**Minimum direct gap of HfTiPb2O6 (I4/m) as a function of biaxial strain in the (001) plane**

At which biaxial strain in the (001) plane does HfTiPb2O6 (I4/m) reach a minimum direct gap of 2.423 eV, within 0.008 eV? This is determined by calculations with PBE in Quantum ESPRESSO 7.5. No runs are provided outside the set -2.25, -1.5, -0.75 and 0 %.

A first calculation at −2.25 % gives 2.271 eV. The search started at an end of the setting range. That run gave a value below the target, so the remaining candidates all lie on one side of it. −0.75 % is next and gives 2.382 eV.

A straight line through the last two runs reaches the target at about −0.20 %. The nearest available setting is 0 %, which gives 2.427 eV. The result matches 2.423 eV within the tolerance. The search ends after three runs.